Screening boron-doped crystals that contain nitrogen for a target substitution energy

To find a crystal among 11 boron-doped crystals that contain nitrogen whose substitution energy equals 0.44 eV within 0.10 eV, we calculated the substitution energy candidate by candidate using PBEsol in VASP 6.6.1. Values of the change in volume per atom for all candidates are available from earlier calculations and are listed below.

| candidate | crystal structure | defect | change in volume (%) |
|---|---|---|---|
| Ga2CuSiN4 | P-6m2 | B-doped, cell of 32 atoms | −0.09 |
| TaMoCN | R3m | B-doped, cell of 28 atoms | 0.33 |
| Zr4Al2CN | P-3m1 | B-doped, cell of 32 atoms | 0.99 |
| ZrTi2CN2 | I4mm | B-doped, cell of 30 atoms | 1.31 |
| W4MoN5 | P-6m2 | B-doped, cell of 40 atoms | 0.43 |
| SiGe5N8 | Pm | B-doped, cell of 28 atoms | −3.80 |
| Zr3HfN4 | Pm-3m | B-doped, cell of 32 atoms | 1.19 |
| Nb2MoN3 | P-6m2 | B-doped, cell of 24 atoms | 0.86 |
| Zr2HfCN2 | P-3m1 | B-doped, cell of 24 atoms | 0.98 |
| Hf2TiCN2 | P3m1 | B-doped, cell of 24 atoms | 0.97 |
| HfNbCN | P-6m2 | B-doped, cell of 32 atoms | 0.67 |

For boron-doped crystals that contain nitrogen, a larger change in volume per atom has mostly been found alongside a higher substitution energy in earlier results, which informed the order in which candidates were examined. The first candidate, B-doped Zr4Al2CN, gives a substitution energy of 1.30 eV. This is above the target, so we turned to a crystal with a smaller change in volume per atom, namely B-doped Ga2CuSiN4 (−0.09 %), which gives 3.02 eV. Unexpectedly in light of the rule of thumb, B-doped Ga2CuSiN4 brings the value further from the target, implying that more than the change in volume per atom is involved. We then continued the search. As the value lies above the target, the search continued with B-doped SiGe5N8, which has a smaller change in volume per atom of −3.80 % and gives 0.35 eV. The crystal thus meets the target of 0.44 eV within the tolerance and is the one the search was aimed at.